You wanted to know what pressure brings the Fermi velocity of InAuPd2 (Heusler) to 9.63 ×10⁵ m/s, give or take 0.02 ×10⁵ m/s. I ran PBE calculations in Elk 10.4.9 to find out. I should mention that the crystal structures were relaxed beforehand with LDA, not with the method used here. I should mention that I'm limited to 0, 2.5, 5 and 10 GPa, and runs at any other setting aren't possible.

The first run, at 0 GPa, gave 9.27 ×10⁵ m/s. The first run used a setting at one end of the range, and its result was too low. That leaves only the settings on one side, so I tried 5 GPa next, which gave 9.45 ×10⁵ m/s. Drawing a straight line through the last two results gives about 10.0 GPa for the target. The closest setting I could use was 10 GPa, and there the result was 9.62 ×10⁵ m/s. This meets the target of 9.63 ×10⁵ m/s. The answer is therefore 10 GPa, with 9.62 ×10⁵ m/s, found in three runs.